**Setting the mean nearest-neighbour distance of GaAs (zinc blende) by share of As replaced by Sb**

The goal is the share of As replaced by Sb at which GaAs (zinc blende) has a mean nearest-neighbour distance of 2.5577 Å, to within 0.0100 Å. Each run uses MACE-MPA-0 in MACE. The available settings are 0, 25, 50, 75 and 100 %. No others can be computed.

At 0 %, the result is 2.4851 Å.

The value from the first run is too low. That run used an extreme setting, so every remaining setting lies on one side. We try 25 % next and get 2.5241 Å.

A linear estimate from the last two points gives about 47 %. We run the closest available setting, 50 %, and get 2.5591 Å.

That is within the tolerance, so no further run is needed. Total: three runs.